Screening crystals that contain magnesium for a target band gap

This entry follows a search through 14 crystals that contain magnesium for a band gap of 5.3 eV, within 0.2 eV. Each candidate is calculated in turn with GLLB-SC, using GPAW. Before these calculations, all structures had been relaxed with PBEsol.

We already have the mean atomic mass for all candidates, as shown here:

| candidate | structure | mean atomic mass (u) |
|---|---|---|
| MgZnSe2 | R3m | 62 |
| MgZnCd2Te4 | I-4 | 103 |
| MgS | zinc blende | 28 |
| MgGeO3 | C2/m | 29 |
| MgZn2SeS2 | Imm2 | 50 |
| MgCdSeS | P3m1 | 62 |
| Mg5ZnO6 | Cmmm | 24 |
| Mg5HgSe5S | Cm | 62 |
| MgCd3TeSe3 | P3m1 | 91 |
| MgCd2HgSe4 | Cm | 96 |
| Mg3Br4F2 | I4/mmm | 48 |
| MgGeAs2 | I-42d | 62 |
| MgTiO3 | R-3 | 24 |
| Mg6P3BrCl2 | R32 | 32 |

For crystals that contain magnesium, earlier results point to a rule: a higher mean atomic mass usually means a smaller band gap. That guides the choice of candidates.

1. The first candidate is MgZnCd2Te4, with a band gap of 2.2 eV.
2. Since that is too low, we pick MgZnSe2, whose mean atomic mass is lower at 62 u. Its result is 3.0 eV.
3. Too low. We move to a lower mean atomic mass and try MgS (28 u), which gives 6.4 eV.
4. The last two results, joined by a straight line, point to a mean atomic mass near 39 u. Of the remaining crystals, Mg6P3BrCl2 fits best (32 u). Its result is 3.2 eV.
5. That is too low, so next comes a crystal with a lower mean atomic mass: MgGeO3, at 29 u. It gives 5.3 eV.

That fits, so the search stops with this crystal.